### Which biaxial strain in the (110) plane gives ZnTe (zinc blende) the mean nearest-neighbour distance we want?

At which biaxial strain in the (110) plane does the mean nearest-neighbour distance of ZnTe (zinc blende) reach 2.630 Å, within 0.001 Å? I answer this with PBEsol calculations in the unnamed code. You can choose among 0, +0.5, +1 and +1.5 %, since these are the settings at which runs can be done.

I begin with 0 %, which yields 2.627 Å. The value so far is too low. Since stretching a crystal usually moves its atoms apart, I know which side to search on, and I try +0.5 % next. It gives 2.630 Å. Close enough: the search finishes here, after two runs in total.